The question: which of 13 crystals of space group P4/nmm that contain oxygen has a volume per atom of 13.09 Å³, within 0.50 Å³? We calculate the volume per atom with vdW-DF-cx in SIESTA 5.4.2, one candidate at a time.

Here are the candidates with their known mean atomic mass:

\begin{tabular}{lr}
\hline
candidate & mean atomic mass (u) \\
\hline
LiBiSO & 65.99 \\
LaIO & 93.94 \\
PbO & 111.60 \\
Bi2Se2O & 118.38 \\
YClO & 46.79 \\
LaBiS2O & 85.60 \\
Bi2S2O & 99.62 \\
BaO & 76.66 \\
ZnGeO2 & 42.50 \\
CuGeO2 & 42.04 \\
LiTlSO & 64.84 \\
GeSnO2 & 55.83 \\
MgPbO2 & 65.88 \\
\hline
\end{tabular}

Earlier results give a guide for crystals of space group P4/nmm that contain oxygen: when the mean atomic mass is higher, the volume per atom is mostly larger as well. The first candidate, YClO, comes out at 16.50 Å³. Too high, so we move to a lower mean atomic mass and try CuGeO2 (42.04 u), which gives 12.91 Å³. This crystal meets the target, and we stop after two runs.